Screening crystals that contain sodium for a target refractive index

Search among 13 crystals that contain sodium for a refractive index of 1.46, within 0.03. Method: PBE in Quantum ESPRESSO 7.5, one candidate per run. Previously calculated band gaps of the candidates are as follows.

| candidate | band gap (eV) |
|---|---|
| Na2PtH4 (I4/mmm) | 2.1 |
| KNaH2S2 (Pm) | 2.9 |
| KNaNbSbO6 (F-43m) | 2.3 |
| NaO (Immm) | 1.9 |
| NaMgBO3 (C2/c) | 3.6 |
| NaLiTiCu2Se4 (P-42m) | 1.3 |
| NaNbO3 (R3m) | 2.4 |
| NaLaO2 (R-3m) | 2.0 |
| NaNO3 (R32) | 2.9 |
| NaCl (P6_3/mmc) | 4.7 |
| CsNaTe (P4/nmm) | 2.0 |
| Na3LiBr2Cl2 (Cmm2) | 4.3 |
| NaTaO3 (Pnma) | 2.7 |

The choice relies on earlier results for crystals that contain sodium: where the band gap is larger, the refractive index is mostly lower. NaTaO3 is calculated first: 2.28. Above target. Na3LiBr2Cl2, whose band gap is larger at 4.3 eV, gives 1.51. The last two results, joined by a straight line, place the target near a band gap of 4.4 eV. NaCl, with 4.7 eV, is closest of those left. Result: 1.47. With a target of 1.46, this crystal meets the criterion, and no further crystals are needed.